Calculations with HSE03 in VASP 6.6.1 are used to find the thickness of a film with (11-20) faces at which BeSe (wurtzite) has a minimum direct gap of 3.930 eV, to within 0.040 eV. Before these calculations, the structures were relaxed with a different method, PBE. The choice is limited to 3.7, 7.3, 11 and 14.6 Å, because runs were possible only at these settings.

The first run, at 14.6 Å, gives 3.797 eV. With the first run at the limit of the range and its value too low, only the settings on the far side were left to try. 11 Å came next and gave 3.815 eV. The last step went the right way but not far enough, so the next run is at 7.3 Å, further on. It gives 3.939 eV. The result lies close enough to 3.930 eV to count as a match, and the search stopped here.